RbYO2 (R-3m): choosing the shear strain between [11-20] and [1-100] to obtain a given band gap

Calculations with VASP, using PBEsol, are employed to determine the shear strain between [11-20] and [1-100] at which the band gap of RbYO2 (R-3m) equals 3.50 eV to within 0.01 eV. Calculations are, however, available only at 0, +1.12, +2.25 and +3.38 %, so the answer must be drawn from these settings alone.

A first calculation at 0 % produces 3.57 eV. +2.25 % is taken next, because the first run, made at the outermost setting, returned a value that was too high and so left only one direction open. The value at +2.25 % is 3.50 eV. This falls within the tolerance, and the search concludes after two runs.